At which pressure does the change in volume per atom of AlN (wurtzite) reach -0.662 %, within 0.090 %? I ran MEAM calculations in LAMMPS 22 Jul 2025 to find out. For this check, the available settings are 1.5, 3, 4.5 and 6 GPa, so the answer has to come from one of those.

Starting point 4.5 GPa, result -1.808 %.

That's too low, and one run doesn't show which way to go, so the next is at 3 GPa. It gives -1.227 %.

A linear estimate gives about 1.5 GPa. The closest available setting is 1.5 GPa, with -0.625 %.

This one is inside the tolerance, and the search ends with three runs.

The table below lists every run so far, oldest first.

| pressure (GPa) | change in volume (%) |
|---|---|
| 4.5 | -1.808 |
| 3 | -1.227 |
| 1.5 | -0.625 |